The target is an ionisation energy of 5.50 eV, with a tolerance of 0.03 eV. The candidates are 11 films that contain aluminium. The ionisation energy comes from PBE calculations in GPAW, one crystal at a time. The crystal structures had been relaxed with r2SCAN before these calculations.

Below is the band gap for every candidate. These values were calculated earlier.

| candidate | crystal structure | film | band gap (eV) |
|---|---|---|---|
| AlAgO2(010) | Pna2_1 | 6.9 Å | 0.9 |
| AlInP2(100) | Pmn2_1 | 6.0 Å | 1.2 |
| AlSb(110) | – | 9 Å, Sb at the surface | 0.8 |
| AlN(110) | zinc blende | 10.8 Å | 2.6 |
| AlGaBAs3(11-20) | P3m1 | 7.7 Å | 0.9 |
| Al3AsPN(11-20) | P3m1 | 3.7 Å | 1.7 |
| Al2InAs3(11-20) | P3m1 | 4.1 Å | 1.9 |
| AlGa2SbAs2(100) | I-4m2 | 8.2 Å | 0.8 |
| Al2GaSb2As(010) | Imm2 | 12.7 Å | 0.5 |
| AlInSbP(11-20) | R3m | 6.4 Å | 0.5 |
| Al2SbP(110) | – | 9 Å, P at the surface | 0.8 |

The choice is guided by earlier results for films that contain aluminium. In these, a larger band gap mostly comes with a higher ionisation energy.

The first run is for AlInSbP(11-20). Its ionisation energy is 5.10 eV.

Below the target. The search turns to AlInP2(100), whose band gap is 1.2 eV, a larger value. Its result is 5.44 eV.

The result is below the target. The next candidate should have a larger band gap. Al3AsPN(11-20), at 1.7 eV, gives 5.35 eV.

Al3AsPN(11-20) did not behave as the rule of thumb expects. Its result went further from the target. So the band gap alone does not decide. As the result is below the target, Al2InAs3(11-20) was chosen next for its larger band gap (1.9 eV). This gives 5.49 eV.

This crystal is the one sought. The search ends.